Calculations with CHGNet 0.3.0+D3(BJ) in the chgnet package are used to answer one question: at which biaxial strain in the (0001) plane does MgI2 (CdI2 type) reach an in-plane stress of 0.3 GPa, within 0.1 GPa? Runs can only be made at -2, -1, +1 and +2 %.

The search begins at −1 %, and this run gives −0.3 GPa. Here the result is too low. Since more stretching needs more tensile stress, we can tell where to look rather than guess. The next run uses +2 %, and it yields 0.6 GPa. Following the straight line through the last two runs leads to about +1.0 %. So the next run is at +1 %, which yields 0.3 GPa. That value is near enough to the target, so we stop after three runs.